Finding the share of Ti replaced by Hf that gives TiC (rock salt) a wanted mean nearest-neighbour distance

At what share of Ti replaced by Hf does TiC (rock salt) have a mean nearest-neighbour distance of 2.30 Å, to within 0.01 Å? I find out with calculations in VASP, using PBEsol. Calculations can be done at 0, 33.3, 66.7 and 100 % and at no other settings.

A first calculation at 66.7 % yields 2.23 Å.

Too low. To find the direction I need a second point, and at 33.3 % I obtain 2.17 Å.

I reverse direction and try 100 %, as the last step went the wrong way. It yields 2.30 Å.

With this value inside the tolerance, the search is complete after three runs.

Below, in order of execution, are all the runs covered in this entry.

| share replaced (%) | mean nearest-neighbour distance (Å) |
|---|---|
| 66.7 | 2.23 |
| 33.3 | 2.17 |
| 100 | 2.30 |